## Adjusting share of Sc replaced by Zr to reach a target lattice parameter c in ScRuP (P-62m)

Target for this search: a lattice parameter c of 3.627 Å for ScRuP (P-62m), within 0.009 Å, set by choosing the share of Sc replaced by Zr. The runs are done with PBE in Quantum ESPRESSO. At present, the calculations can be carried out at 0, 33.3, 66.7 and 100 % only.

A first run at 100 % comes out at 3.813 Å. Starting from an end setting gave a result that is too high. The search therefore proceeds in the one direction left open, to 66.7 %, where the result is 3.750 Å.

Following a linear estimate from the last two results, the target lies near 2 %, so the next run is at 0 %. It gives 3.630 Å. With this result inside the tolerance, no further runs are needed.